**Selection of a crystal by mean nearest-neighbour distance from crystals that contain tin**

Which of 11 crystals that contain tin had a mean nearest-neighbour distance of 2.15 Å, to within 0.02 Å, was determined by calculating one candidate at a time with PBE in GPAW. The candidates and their known values of mean atomic mass were as follows.

```
candidate          mean atomic mass (u)
Ta3Sn (Pm-3n)                       165
SiSnC2 (P-4m2)                       43
Cr3Fe3Sn2 (P-6m2)                    70
Ti6GaSn (P-6m2)                      59
Si2Ge3Sn2C (Cm)                      65
Ba2TiSnO6 (P4mm)                     54
NiCuAgSn (F-43m)                     87
MgAg2SnS4 (I-4)                      61
SiSnSe4 (P2)                         77
SnPbBi2O6 (R-3)                      84
CuAuSi4Sn4 (C2)                      85
```

Earlier results for crystals that contain tin had shown that those with a higher mean atomic mass mostly had a larger mean nearest-neighbour distance. This guided the choice of candidates.

Calculation began with CuAuSi4Sn4, whose mean nearest-neighbour distance came out at 2.57 Å. The value lay above the target. SiSnC2, with a lower mean atomic mass of 43 u, was calculated next and gave 2.00 Å. A straight line through the last two results put the target at a mean atomic mass of about 54 u. Of the remaining candidates, Ba2TiSnO6 (54 u) came nearest and gave 2.16 Å. This was the crystal that had been looked for, and the search ended.